I looked for the strain along [0001] under uniaxial stress at which Cd3Te2Se (P3m1) has a volume per atom of 31.97 Å³, within 0.02 Å³. The runs used PBEsol in Quantum ESPRESSO. We can only run it at -3.6, -2.4, -1.2 and 0 %.

At 0 %, the result was 32.28 Å³.

The value is too high. From physics, stretching a crystal usually gives it more volume. So the next run uses -1.2 %. The result is 32.11 Å³.

From the last two runs, a linear estimate gives roughly -2.2 %. So I ran -2.4 %, the nearest setting. That gave 31.98 Å³.

So -2.4 % does it, with 31.98 Å³. In total I needed three runs.